Among 10 crystals of four elements, one is sought whose minimum direct gap equals 0.503 eV, to within 0.100 eV. Candidates are calculated one after another with HSEsol, using the unnamed plane-wave code. The crystal structures used in these calculations had previously been relaxed with PBE+D3(BJ).

The candidates and their known values of the mean atomic mass are presented in the following table.

```
candidate           mean atomic mass (u)
AlBPN (P-6m2)                      20.69
Al8Te2Se3S3 (P3m1)                 50.26
CrMoSO5 (Pm)                       32.50
BiSbTe2Se (R3m)                   132.98
LuCuCl2F2 (P4mm)                   57.90
In8Te2Se3S3 (P3m1)                 94.18
Ta2PtP3F3 (Cm)                     78.54
ZrHfTi2Se8 (Pmm2)                  83.10
ZrHfSi2O8 (C2/m)                   37.82
Ga3Tl3TeSe5 (Cm)                  112.06
```

Earlier results for crystals of four elements show that those with a higher mean atomic mass mostly have a smaller minimum direct gap, and this tendency guides the choice of candidates. Starting with LuCuCl2F2, the calculated minimum direct gap amounts to 3.698 eV. As the result is too high, BiSbTe2Se is chosen next, its mean atomic mass of 132.98 u being higher. It produces 0.230 eV. This result is too low, so a crystal with a lower mean atomic mass is taken next: Ga3Tl3TeSe5, whose mean atomic mass is 112.06 u. It gives 0.486 eV. This crystal thus satisfies the condition of the search, which ends here.